**Looking among films with (100) faces for one with the wanted work function**

Among 12 films with (100) faces, I looked for one with a work function of 4.996 eV to within 0.050 eV. The calculations were done with PBEsol in CP2K, one candidate at a time. From earlier calculations, the mean nearest-neighbour distance of each candidate is already known. Here they are:

```json
[
  {"candidate": "Co2NiSi6(100)", "crystal structure": "Immm", "film": "7.5 Å", "mean nearest-neighbour distance (Å)": 2.307},
  {"candidate": "NiCuAgSn(100)", "crystal structure": "Pmn2_1", "film": "8.7 Å", "mean nearest-neighbour distance (Å)": 2.592},
  {"candidate": "NiIrSi2(100)", "crystal structure": "Pmn2_1", "film": "6.9 Å", "mean nearest-neighbour distance (Å)": 2.300},
  {"candidate": "NiPdGe2(100)", "crystal structure": "Pmn2_1", "film": "3.5 Å", "mean nearest-neighbour distance (Å)": 2.463},
  {"candidate": "Al5Ag(100)", "crystal structure": "C2/m", "film": "14.1 Å", "mean nearest-neighbour distance (Å)": 2.830},
  {"candidate": "PtIrGe2(100)", "crystal structure": "Pmn2_1", "film": "3.7 Å", "mean nearest-neighbour distance (Å)": 2.491},
  {"candidate": "IrGeP(100)", "crystal structure": "Pmn2_1", "film": "10.1 Å", "mean nearest-neighbour distance (Å)": 2.346},
  {"candidate": "NiPtSi2(100)", "crystal structure": "Pmn2_1", "film": "5.2 Å", "mean nearest-neighbour distance (Å)": 2.302},
  {"candidate": "ZrTiCoSi2(100)", "crystal structure": "I-4m2", "film": "3.8 Å", "mean nearest-neighbour distance (Å)": 2.420},
  {"candidate": "Y2Pd2Pb(100)", "crystal structure": "P4/mbm", "film": "11.6 Å", "mean nearest-neighbour distance (Å)": 2.843},
  {"candidate": "Ru2SiGe(100)", "crystal structure": "Pmn2_1", "film": "8.9 Å", "mean nearest-neighbour distance (Å)": 2.407},
  {"candidate": "CoPdO2(100)", "crystal structure": "R-3m", "film": "9.6 Å", "mean nearest-neighbour distance (Å)": 1.896}
]
```

For films with (100) faces, earlier results suggest that the mean nearest-neighbour distance and the work function mostly move in opposite directions: a larger mean nearest-neighbour distance tends to mean a smaller work function. I chose the candidates with this in mind.

First came Ru2SiGe(100). Its work function came out at 4.690 eV. Since the result is below the target, I moved to a smaller mean nearest-neighbour distance and took NiIrSi2(100) (2.300 Å), which gave 4.995 eV. That matches the target of 4.996 eV within the tolerance, so this is the crystal I was looking for. It took two runs to find it.